For V2Al5 (P4/mbm), the biaxial strain in the (001) plane is varied until the calculated density equals 3.604 g/cm³ within 0.005 g/cm³. All runs use PBEsol in VASP. Calculations are available only at the settings -0.5, 0, +0.5 and +1 %.

The first run, at 0 %, gives 3.634 g/cm³.

The value so far is too high. Since stretching a crystal usually lowers its density, the next run used +0.5 %, which gave 3.604 g/cm³. The result falls within the tolerance, which ends the search after two runs.